Control of band gap in WMoS4 (P-6m2) by biaxial strain in the (0001) plane

Using VASP 6.6.1 at the LDA+SOC level, we search for the biaxial strain in the (0001) plane at which WMoS4 (P-6m2) attains a band gap of 0.678 eV, to within 0.008 eV. All structures had been optimised with PBE+D3(BJ) before the present calculations. No settings other than -1, 0, +1 and +2 % were included in the calculations.

The search begins at 0 %, where the value is 0.698 eV. The value is too high. Since one run alone does not show which way to proceed, a further run is made at −1 %, which yields 0.722 eV. A linear estimate based on the last two runs places the target near +0.8 %. The closest setting available is +1 %, which yields 0.677 eV. The target is reproduced within the tolerance, and the search terminates at this point.